Runs with PBE in VASP were used to locate the biaxial strain in the (001) plane at which the volume per atom of InHF2 (P4/mmm) equals 17.31 Å³ to within 0.07 Å³. The set of possible settings is fixed: -1.5, 0, +1.5 and +3 %.

A first calculation at 0 % returns 16.89 Å³. So far the value is too low. The next setting follows from the fact that stretching a crystal usually gives it more volume, which points to +1.5 %. Its result is 17.35 Å³. This is close enough to 17.31 Å³, and the search ends after two runs. Interpolated, the exact target of 17.31 Å³ corresponds to about +1.37 %.